Picking from films with (100) faces by minimum direct gap

Here the task is to find, among 10 films with (100) faces, a crystal whose minimum direct gap is 0.301 eV, with a tolerance of 0.030 eV. Each candidate is calculated separately with PBEsol, running VASP 6.6.1. The table below lists the mean nearest-neighbour distance of every candidate, taken from earlier calculations.

```
candidate        crystal structure    film  mean nearest-neighbour distance (Å)
BaSrBi(100)                   Imm2   5.1 Å                                3.392
Sb2PClO(100)                P4/nmm   7.8 Å                                2.395
Sc2Al2InN5(100)               C2/m  13.2 Å                                2.036
MgZn5O6(100)                    C2  14.5 Å                                1.940
Sr2LiReO6(100)                I4/m   5.5 Å                                1.888
BiSbSe3(100)                  Pnma  17.4 Å                                2.717
NaZnP(100)                  P4/nmm  10.0 Å                                2.584
Al2Ga3As5(100)               I-4m2   8.0 Å                                2.437
SrHf2PbO6(100)               I-42m   8.6 Å                                2.108
InAlN2(100)                 Pna2_1  11.4 Å                                1.910
```

I rely on a pattern seen earlier for films with (100) faces: those with a larger mean nearest-neighbour distance mostly show a smaller minimum direct gap.

I start with Al2Ga3As5(100), whose minimum direct gap comes out at 1.342 eV. Since the value lies above the target, I choose a crystal with a larger mean nearest-neighbour distance. This is BiSbSe3(100) (2.717 Å), which gives 0.977 eV. Drawing a straight line through the two latest points, I expect the target at a mean nearest-neighbour distance of about 3.236 Å. I take BaSrBi(100), at 3.392 Å, the nearest one left, and obtain 0.292 eV. This is close enough to the target of 0.301 eV, so I stop here with this crystal after three runs.